We search 13 crystals with the rock-salt structure for an elastic constant C44 of 15.3 GPa. The tolerance is 2.0 GPa. Candidates are calculated one after the other with PET-OMAD-S in UPET.

The table lists the volume per atom of each candidate, taken from earlier calculations.

```json
[
  {"candidate": "CaS", "volume per atom (Å³)": 22.34},
  {"candidate": "SnS", "volume per atom (Å³)": 23.63},
  {"candidate": "TaGe", "volume per atom (Å³)": 17.53},
  {"candidate": "LiH", "volume per atom (Å³)": 7.80},
  {"candidate": "ZrP", "volume per atom (Å³)": 17.92},
  {"candidate": "MgS", "volume per atom (Å³)": 17.35},
  {"candidate": "NaBr", "volume per atom (Å³)": 26.11},
  {"candidate": "BN", "volume per atom (Å³)": 5.28},
  {"candidate": "SrO", "volume per atom (Å³)": 16.82},
  {"candidate": "YBi", "volume per atom (Å³)": 30.31},
  {"candidate": "ScSb", "volume per atom (Å³)": 24.42},
  {"candidate": "TlBr", "volume per atom (Å³)": 35.23},
  {"candidate": "KF", "volume per atom (Å³)": 18.71}
]
```

For crystals with the rock-salt structure, volume per atom and elastic constant C44 mostly move in opposite directions in earlier results. A larger volume per atom therefore suggests a lower elastic constant C44.

The first candidate is MgS. Its elastic constant C44 comes out at 53.6 GPa. Since the value is too high, we try KF. Its volume per atom of 18.71 Å³ is larger. The result is 13.9 GPa. The result is close enough to 15.3 GPa, so this is the crystal looked for.